Matching a wanted minimum direct gap within films with (110) faces that contain phosphorus: a computational search

This search covers 11 films with (110) faces that contain phosphorus and targets a minimum direct gap of 1.195 eV within 0.060 eV. The minimum direct gap is calculated for each candidate in turn, with LDA in VASP.

Earlier calculations provide the following mean nearest-neighbour distances for the candidates.

| candidate | crystal structure | film | mean nearest-neighbour distance (Å) |
|---|---|---|---|
| BP(110) | zinc blende | 7.9 Å | 1.910 |
| In3AsP2(110) | – | 12 Å, As at the surface | 2.518 |
| In3SbP2(110) | – | 12 Å, Sb at the surface | 2.540 |
| In5Sb3P2(110) | – | 11 Å, P at the surface | 2.657 |
| In2SbP(110) | – | 9 Å, P at the surface | 2.614 |
| InP(110) | – | 12 Å, P at the surface | 2.505 |
| GaPO4(110) | C222_1 | 9.7 Å | 1.586 |
| AlP(110) | zinc blende | 9.6 Å | 2.331 |
| Ga2SbP(110) | – | 9 Å, P at the surface | 2.430 |
| ZnSnP2(110) | I-42d | 3.9 Å | 2.333 |
| Si6PN5O3(110) | – | 14 Å, P at the surface | 1.687 |

Since earlier results for films with (110) faces that contain phosphorus mostly pair a larger mean nearest-neighbour distance with a smaller minimum direct gap, we choose candidates accordingly. The first result, for In3AsP2(110), is 0.921 eV. The result is below the target. Next is Ga2SbP(110), with a smaller mean nearest-neighbour distance of 2.430 Å, giving 0.421 eV. For Ga2SbP(110), the value went the wrong way despite its mean nearest-neighbour distance, which shows that other factors matter too. The search goes on. Since the value falls short, we try AlP(110), whose mean nearest-neighbour distance is smaller at 2.331 Å. It gives 1.236 eV. That matches the target of 1.195 eV, so this is the crystal sought.